**Searching crystals of space group R3m for a given maximum zone-centre phonon frequency without LO shift**

Here the aim is to find, among 10 crystals of space group R3m, one with a maximum zone-centre phonon frequency without LO shift of 225.1 cm⁻¹, within 10.0 cm⁻¹. The calculations use PET-MAD-S 1.6+D3(BJ) in UPET and cover one candidate at a time.

The mean atomic mass is already known for all candidates. It is given in the table below.

```
candidate	mean atomic mass (u)
ZnAlGaO4	32.30
LuAgNF	78.96
SnPbBiP	141.47
InSe	96.90
Zn5Te3Se2	86.76
GaInSeS	73.89
Al3Ga4As7	63.16
ZnHgSeS	94.25
SrTiO3	36.70
GaSe	74.35
```

For crystals of space group R3m, a higher mean atomic mass mostly goes with a lower maximum zone-centre phonon frequency without LO shift. The search uses this as a guide. ZnHgSeS is the first candidate. Its maximum zone-centre phonon frequency without LO shift is 275.0 cm⁻¹. Since this is too high, InSe is chosen next. Its mean atomic mass, 96.90 u, is higher. It gives 233.4 cm⁻¹. This crystal is the one sought. The search took two runs.